We want to find the biaxial strain in the (100) plane at which Nb2O5 (C2/m) has a band gap of 2.99 eV, give or take 0.01 eV. To find it, we run MGGAC in VASP. Before these calculations, the crystal structures had already been relaxed with HSE06. Runs exist for -1.5, -0.75, 0, +0.75 and +1.5 %. Those are the only settings we can pick from.

Our first setting is +1.5 %, and it gives 3.07 eV. So the opening run was at the edge of the range, and it gave too high a value. There is no room to go further out, which means every remaining candidate is on one side. We take 0 % next and get 3.01 eV.

If we draw a straight line through the last two runs, it reaches the target at about −0.50 %. The nearest setting we can use is −0.75 %, and that gives 2.96 eV. Neither −0.75 % nor 0 % gives a result within the tolerance of the goal, even though 2.99 eV lies between them and they are neighbours. The closer one is 0 %, which gives 3.01 eV. Interpolating linearly between the two results, we would expect to reach the target at about −0.30 %.